### Finding the biaxial strain in the (0001) plane that gives LaCeCl6 (P-6) a chosen mean nearest-neighbour distance

This section searches for the biaxial strain in the (0001) plane that brings the mean nearest-neighbour distance of LaCeCl6 (P-6) to 2.8790 Å, to within 0.0010 Å, using PBEsol calculations in GPAW. Runs are possible at 0, +1, +2 and +3 %, and not at any setting in between.

The result of the first run, at +2 %, is 2.8822 Å. The value is too high, but one run alone does not show the direction. A run at 0 % follows and gives 2.8944 Å. The change went the wrong way. A run at +3 %, on the other side, follows and gives 2.8760 Å. The search ends without a match. The target, 2.8790 Å, lies between the results of the neighbouring settings +2 % and +3 %, and both miss it by more than the tolerance. The nearest is +3 % at 2.8760 Å, and linear interpolation places the target near +2.5 %.